Finding the strain along [1-100] under uniaxial stress at which TiB2 (P6/mmm) has the desired volume per atom

This search concerns TiB2 (P6/mmm): which strain along [1-100] under uniaxial stress brings its volume per atom to 8.593 Å³, within 0.010 Å³? Each run is a calculation with r2SCAN in the unnamed code. Only the settings -2.4, -1.2, 0, +1.2 and +2.4 % are available for runs.

The first run, at -1.2 %, gives 8.436 Å³.
As stretching a crystal usually gives it more volume, and the present result is too low, the setting +1.2 % lies on the appropriate side. Its run gives 8.586 Å³.
This agrees with the target of 8.593 Å³ within the tolerance. The search stops.